The question considered is which pressure brings the density of Ca2ZrSnO6 (P4/mmm) to 4.982 g/cm³, with a tolerance of 0.010 g/cm³. It is answered by rigid-ion Morse calculations in LAMMPS. The search is restricted to the computed settings, namely 0, 2.5, 5, 7.5 and 10 GPa.

A first calculation at 7.5 GPa gives 4.929 g/cm³. As pressure raises the density, and the value obtained so far was too low, the search continued with 10 GPa. The result was 4.987 g/cm³. The result is close enough to 4.982 g/cm³, so no further runs are needed. The search took two runs. For reference, interpolation between the runs gives about 9.78 GPa for exactly 4.982 g/cm³.